# Finding the strain along [001] under uniaxial stress for a set band gap in TiO2 (Pbcn)

At which strain along [001] under uniaxial stress does the band gap of TiO2 (Pbcn) come to 2.69 eV, within 0.01 eV? Calculations with PBEsol in the unnamed plane-wave code answer this. Only the settings -0.5, 0, +0.5 and +1 % are available for this search.

The first run, at 0 %, gives 2.66 eV. Too low so far. Since one run cannot show the direction, the search tries +1 % next, which gives 2.61 eV. The last two runs, joined by a straight line, point to about -0.60 %. The search takes -0.5 %, the nearest available, and obtains 2.69 eV. This lies within the tolerance, so the search stops here.